**Which of the films with (010) faces has the electron affinity I want?**

The aim is a crystal with an electron affinity of 3.697 eV, within 0.100 eV, chosen from 10 films with (010) faces. Candidates are calculated one by one with AM05 in SIESTA. These values rest on structures that had already been relaxed, using r2SCAN rather than the present method. The table below lists the band gap of every candidate, taken from earlier calculations.

```
candidate	crystal structure	film	band gap (eV)
LiBO2(010)	P2_1/c	10.9 Å	5.66
Ta2O5(010)	Pmmn	6.5 Å	1.74
ZrTiO4(010)	P2_1/m	7.7 Å	3.72
Si2Ge3Sn(010)	Imm2	18.2 Å, H-capped	0.58
Al4GaSb5(010)	Imm2	10.9 Å	0.60
Y2Si2O7(010)	P2_1/c	16.2 Å	4.40
Ge2Sb2Te5(010)	Cm	6.0 Å	0.70
ZnSiAsP(010)	Cc	7.7 Å	0.78
OsP2(010)	Pnnm	11.8 Å	0.54
Pb3TeSe2(010)	C2/c	13.2 Å	0.82
```

For films with (010) faces, I know from earlier results that the electron affinity mostly falls as the band gap rises. Where I need a smaller electron affinity, I pick a candidate whose band gap is larger.

The first candidate is OsP2(010). It gives 4.690 eV. The result is too high. The next candidate should have a larger band gap, so I take Ta2O5(010), with 1.74 eV, and obtain 3.671 eV. This is close enough to the target of 3.697 eV, so I stop here with this crystal after two runs.